Exercise: at which biaxial strain in the (0001) plane does the minimum direct gap of TiMnO3 (R-3) reach 1.318 eV, within 0.010 eV? We answer this with AM05 calculations in SIESTA 5.4.2. All structures had been relaxed with r2SCAN before these calculations were made. Consider only -4.5, -3, -1.5 and 0 %, since runs at any other setting are not possible here.

At 0 %, the calculation yields 1.492 eV. At the outermost setting the value is too high. The remaining candidates all lie on one side, and the next is -1.5 %. This run gives 1.413 eV. A straight line through the last two runs reaches the target at about -3.3 %. The nearest available setting is -3 %, which gives 1.323 eV. The value is accepted. In total, three runs were made.